Candidates are taken from 10 crystals that contain indium and calculated one by one with GPAW at the PBEsol level, until one has a minimum direct gap within 0.050 eV of 1.164 eV. For each candidate, the formation energy from earlier calculations is listed below.

```
candidate,structure,formation energy (eV/atom)
MgIn2S4,spinel,-0.867
InAgAsCl,R3m,-0.294
ScIn3N4,Pm-3m,-0.347
In3Os,P4_2/mnm,0.021
Al2In2SbP3,Amm2,-0.263
AlIn3Cu4O8,C2/m,-1.346
ZnIn2S4,spinel,-0.671
Al2InAs3,Cm,-0.343
LiInSeS,I2_12_12_1,-0.895
MgInS2I,P2/m,-0.729
```

The choice of the next candidate follows a trend seen in earlier results for crystals that contain indium: a higher formation energy mostly comes with a smaller minimum direct gap.

Candidate 1: LiInSeS, result 1.870 eV.

The value is too high. ScIn3N4, whose formation energy is higher at −0.347 eV/atom, is calculated next and gives 0.826 eV.

Fitting a straight line to the last two points gives a formation energy of about −0.524 eV/atom. ZnIn2S4, at −0.671 eV/atom, is the nearest match left. It yields 1.387 eV.

The search ended without a match. Based on the results so far and the rule that guided the search, the wanted crystal should have a formation energy between −0.671 eV/atom and −0.347 eV/atom. None of the untried candidates lies in that range. The closest result was that of ZnIn2S4, at 1.387 eV.